## Screening of crystals of the WC type for a target maximum zone-centre phonon frequency without LO shift

Among 17 crystals of the WC type, a crystal with a maximum zone-centre phonon frequency without LO shift of 337 cm⁻¹, within 10 cm⁻¹, is sought. Candidates are calculated one after the other with LDA in SIESTA 5.4.2. The following table gives the mean atomic mass, already known, for each candidate.

```
candidate  mean atomic mass (u)
MoSb                        109
MoP                          63
HfS                         105
MoN                          55
MoC                          54
LiRh                         55
NbC                          52
ZrS                          62
MgBi                        117
ZrHf                        135
NiAg                         83
TiC                          30
TiAl                         37
CoAg                         83
TaP                         106
WN                           99
RuMo                         99
```

In choosing candidates, use is made of earlier results for crystals of the WC type, in which a lower maximum zone-centre phonon frequency without LO shift was mostly found where the mean atomic mass was higher.

A first calculation was made for WN, giving 505 cm⁻¹. Since the result was too high, ZrHf was chosen next for its higher mean atomic mass of 135 u. A value of 145 cm⁻¹ was obtained. Drawing a straight line through the last two results gives a mean atomic mass of about 116 u for the target. Among those left, MgBi (117 u) is nearest, and it yielded 208 cm⁻¹. To bring the result up, a candidate with a lower mean atomic mass is needed. The next calculation is for HfS, with a mean atomic mass of 105 u, and gives 334 cm⁻¹. This is the crystal that was looked for, and no further candidates are examined. In total, four runs were required.